To find the share of Ni replaced by Fe that brings the net spin moment per atom of Ni (fcc) to 1.32 μB (within 0.09 μB), I ran a series of SCAN calculations with VASP 6.6.1. Before these calculations, the structures had been relaxed with a different method, PBE. You can't pick an arbitrary value here. Runs are possible only at 0, 25, 50, 75 and 100 %.

Starting at 75 %, the run gives 2.28 μB. Too high, but a single run doesn't show the trend. A second run at 100 % gives 2.65 μB. From the last two results, a straight line hits the target at roughly 10 %. The nearest setting, 0 %, gives 0.78 μB. Drawing a straight line through the last two points puts the target near 29 %. The closest setting I can use is 25 %, and it gives 1.33 μB. That meets the target within the tolerance, and the search ends here.